# Biaxial strain in the (010) plane needed to reach a target minimum direct gap in Si2GeN4 (Cc)

At which biaxial strain in the (010) plane does the minimum direct gap of Si2GeN4 (Cc) reach 3.602 eV, within 0.010 eV? This is answered here by calculations with GFN1-xTB in tblite. The runs were limited to -1, -0.5, 0, +0.5 and +1 %, and any answer has to be chosen from among these settings.

Run one is made at 0 %. It gives 3.680 eV. This is too high, and with only one run it is not yet clear which way to go. A second run is therefore made at -0.5 %, giving 3.738 eV. A straight line through the last two runs reaches the target at about +0.67 %. The nearest available setting is +0.5 %, which gives 3.607 eV. That result is close enough to the target of 3.602 eV, and no further runs are needed.